Finding the strain along [100] under uniaxial stress that gives Si3Ge (P2/m) a chosen mean nearest-neighbour distance

At what strain along [100] under uniaxial stress does the mean nearest-neighbour distance of Si3Ge (P2/m) reach 2.3634 Å, within 0.0005 Å? We answer this with calculations using Tersoff in LAMMPS. Only the following settings are available for runs: -1, -0.5, 0, +0.5 and +1 %.

The first run, at -0.5 %, gives 2.3590 Å.

Because stretching a crystal usually moves its atoms apart, a result that is too low points toward +0.5 %. Running at +0.5 %, we obtain 2.3637 Å. This result is close enough to the target of 2.3634 Å, and we stop here after two runs.